Setting the lattice parameter c of CoNiRu2Si8 (P4mm) through the pressure

Which pressure brings the lattice parameter c of CoNiRu2Si8 (P4mm) to 11.737 Å within 0.006 Å? PBE runs in VASP 6.6.1 decide it. Runs are possible only at 0, 3, 6 and 12 GPa.

Run 1, at 6 GPa, gives 11.681 Å.
The result so far is too low, and pressure usually shortens the lattice parameters. 0 GPa is therefore next and gives 11.736 Å.
That meets the target of 11.737 Å within tolerance after two runs. Search complete.